### Determination of the share of Se replaced by S at which SiGeSn2Se8 (single layer) reaches a specified lattice parameter a

The question addressed here is what share of Se replaced by S gives SiGeSn2Se8 (single layer) a lattice parameter a of 7.2169 Å, within 0.0200 Å. It is answered by a sequence of MACE-MPA-0 calculations in MACE. Calculations are available only at the following settings: 0, 25, 50, 75 and 100 %.

The first run, at 0 %, gives 7.4280 Å. At the extreme setting used first, the value was too high. This leaves only the settings on one side to be tried. The run at 50 % gives 7.2591 Å. Since the value approached the target without reaching it, the next setting, 100 %, lies further in the same direction. The result is 7.0616 Å. Since the target falls between the values obtained at 50 % and 100 %, an intermediate setting, 75 %, is tried next. The result is 7.1562 Å. Between the neighbouring settings 50 % and 75 % the result passes the target of 7.2169 Å, but neither setting comes within the tolerance. The setting 50 % gives the closest value, 7.2591 Å. Interpolating linearly, the target would be reached at roughly 60 %.